Target for this search: a minimum direct gap of 1.666 eV for ZnSnO3 (R-3), within 0.040 eV, set by choosing the thickness of a film with (0001) faces. The runs are done with LDA in CP2K. All structures come from an earlier relaxation with r2SCAN. At present, the calculations can be carried out at 4.7, 9.4, 14 and 18.7 Å only.

The first run, at 4.7 Å, gives 2.513 eV. Starting from an end setting gave a result that is too high. The search therefore proceeds in the one direction left open, to 9.4 Å, where the result is 1.998 eV. That step went the right way but not far enough, so the next run is at 14 Å. It gives 1.762 eV. Going further in the same direction, the run at 18.7 Å gives 1.661 eV. With this result inside the tolerance, no further runs are needed.